LDA calculations in FLEUR MaX-R8.1 are used to find the biaxial strain in the (0001) plane at which the band gap of Sr2TaBiO6 (R-3) equals 2.18 eV to within 0.01 eV. All calculations start from structures previously relaxed with PBEsol. Runs are available at 0, +1, +2 and +3 % and at no other settings.

At 0 %, the starting point, the calculation yields 2.32 eV. With the first run at a limit of the range and its value too high, the remaining choices all lie on one side. The run at +2 % yields 2.20 eV. The change was in the right direction but too small. Going further, to +3 %, gives 2.14 eV. The search ends without a match. The target of 2.18 eV falls between the results of +2 % and +3 %, which are adjacent among the available settings, yet neither comes within the tolerance. Of the two, +2 % is closer, at 2.20 eV, and linear interpolation puts the target near +2.3 %.